For OsO2 (rutile), the pressure is to be found at which the mean nearest-neighbour distance comes to 1.9569 Å ± 0.0010 Å. Each setting is calculated with PBE in GPAW. The possible settings for a run are limited to 0, 2.5, 5 and 7.5 GPa, so the answer has to be found among these values.

Starting at 7.5 GPa, the result is 1.9418 Å. The value so far is too low. Since pressure usually brings the atoms closer together, the next run moves to 2.5 GPa, which gives 1.9540 Å. Since the last step fell short, the search continues in the same direction to 0 GPa, which gives 1.9606 Å. No available setting meets the target. The neighbouring settings 0 GPa and 2.5 GPa give results on either side of 1.9569 Å, yet both fall outside the tolerance. Of the two, 2.5 GPa comes closest at 1.9540 Å, and linear interpolation places the target at about 1.4 GPa.